## Searching over pressure for a target density in BaZr2PbO6 (Amm2)

Here we search for one setting. What pressure brings the density of BaZr2PbO6 (Amm2) to 7.109 g/cm³? We accept any result within 0.030 g/cm³. The runs use UPET with PET-OMAD-S. Our choice is limited to 0, 3, 6, 9 and 12 GPa. Any other setting is outside what we can compute.

The first run is at 9 GPa. It gives 7.524 g/cm³.

We are too high at the moment. Recall that pressure raises the density. This points us to 3 GPa, which gives 7.258 g/cm³.

A linear estimate gives about -0.4 GPa. We pick 0 GPa, the closest available setting. The run gives 7.109 g/cm³.

This is within the tolerance, and the search ends. In total we made three runs.